Al (fcc): finding the share of Al replaced by Co that gives a target bulk modulus

We sought the share of Al replaced by Co at which the bulk modulus of Al (fcc) reaches 105 GPa, within 10 GPa. The bulk modulus was calculated with PBEsol in VASP 6.6.1. Only 0, 25, 50, 75 and 100 % are available as settings for the runs.

The run at 0 % gives 82 GPa.
An extreme setting was tried first. It gave a value that was too low, which left settings on one side only. The second run, with 25 %, gave 135 GPa.
The search ended without a setting that meets the tolerance. The results for the neighbouring settings 0 % and 25 % bracket the target of 105 GPa, yet both miss it. 0 % comes closest, at 82 GPa. A linear fit between the two points crosses the target at about 11 %.